The volume per atom of Ti2Al5Ag (P2) is to be brought to 17.319 Å³ (tolerance 0.008 Å³) by varying the strain along [001] under uniaxial stress. Each run uses EAM in LAMMPS 22 Jul 2025. Available settings for the runs: -1, 0, +1 and +2 %. No other values can be run.

Starting at −1 %, the result is 17.212 Å³. Value too low at this point. Because stretching a crystal usually gives it more volume, the correction points toward 0 %. Run at 0 %: 17.260 Å³. From a linear estimate through the last two points, the target lies at about +1.2 %. The nearest setting available is +1 %, which gives 17.319 Å³. The target was 17.319 Å³, and this result is within tolerance. Done.

For reference, the full sequence of runs is tabulated below.

```
strain (%),volume per atom (Å³)
-1,17.212
0,17.260
1,17.319
```